The question addressed is which pressure brings the density of SnSe (GeS type) to 6.75 g/cm³, within 0.08 g/cm³. Answers are obtained from r2SCAN+rVV10 calculations carried out in the unnamed plane-wave code. Within this study, a crystal can be evaluated at 0, 0.9, 2.1, 4.5, 9 and 15 GPa only.

At 0 GPa, the initial calculation yields 6.03 g/cm³. So far the value is too low. It is known that pressure raises the density. The search therefore moves to 2.1 GPa, and the result is 6.40 g/cm³.

According to a linear estimate based on the last two runs, the target should be met at about 4.09 GPa. At 4.5 GPa, the nearest setting that can be used, the result is 6.73 g/cm³. The result lies within the tolerance, so the search is concluded.